The pressure of BeSe (zinc blende) depends on the biaxial strain in the plane normal to [111]. We look for the biaxial strain in the plane normal to [111] at which it equals -0.71 GPa, within 0.30 GPa. All runs use PBEsol in the unnamed plane-wave code. The allowed settings are -2.5, -0.83, -0.42, +0.42, +2.08 and +2.5 %, and no others.

At +2.08 %, the calculation gives -2.41 GPa.
The value so far is too low. We know that stretching a crystal lowers the pressure in it. This tells us which side to search. The next setting is -0.42 %, and it gives 0.54 GPa.
From the last two points, a straight line predicts the target at roughly +0.64 %. We choose +0.42 %, which is closest. The result is -0.52 GPa.
The tolerance is met. The search took three runs.